The question here is the strain along [001] under uniaxial stress at which Mo (bcc) attains a transverse strain of -0.59 %, within 0.06 %, and it is answered by calculations with AM05 in SIESTA 5.4.2. Runs could be performed at -2.4, -1.2, +1.2 and +2.4 % and at no other settings.

At +1.2 %, the first run yields -0.30 %.

Here the value was too high, and a crystal that is stretched in one direction usually shrinks across it. The next setting chosen on that basis was +2.4 %, giving -0.61 %.

That result is within the tolerance, and no further runs were needed.